**Mean nearest-neighbour distance of Mg2ZnO3 (P-3m1) as a function of biaxial strain in the (0001) plane**

Calculations with PBEsol in VASP are used to find the biaxial strain in the (0001) plane at which Mg2ZnO3 (P-3m1) has a mean nearest-neighbour distance of 2.1147 Å, within 0.0010 Å. Runs are restricted to -0.75, 0, +0.75 and +1.5 %.

The first run, at 0 %, gives 2.1062 Å. The value obtained so far is too low. Since stretching a crystal usually moves its atoms apart, +1.5 % was run next, and 2.1226 Å was obtained. A linear estimate from the last two runs places the target at about +0.78 %. The run is made at +0.75 %, the nearest available setting, and gives 2.1143 Å. This is within the tolerance, and the search ends after three runs.